9 crystals of space group Pmm2 that contain nitrogen. Looking for a density of 11.767 g/cm³ (within 0.300 g/cm³). One calculation per candidate, PBEsol in CP2K. Each candidate's mean atomic mass is already available. Here it is.

| candidate | mean atomic mass (u) |
|---|---|
| BaPbNCl | 98.5 |
| ScAlN2 | 25.0 |
| VWN2 | 65.7 |
| AlIn3Sb2N2 | 80.4 |
| TaCrCN | 64.7 |
| TaMoCN | 75.7 |
| AlB3Sb2N2 | 41.4 |
| TaWCN | 97.7 |
| AlGaInN3 | 42.3 |

Earlier results on crystals of space group Pmm2 that contain nitrogen: mean atomic mass and density mostly rise together. A higher mean atomic mass usually means a higher density. This guides which candidate to try. Run 1 is TaCrCN. Its density comes out at 11.264 g/cm³. Too low a result points to a higher mean atomic mass, and VWN2, at 65.7 u, is calculated next, yielding 11.805 g/cm³. So this crystal meets the target of 11.767 g/cm³. Search finished after two runs.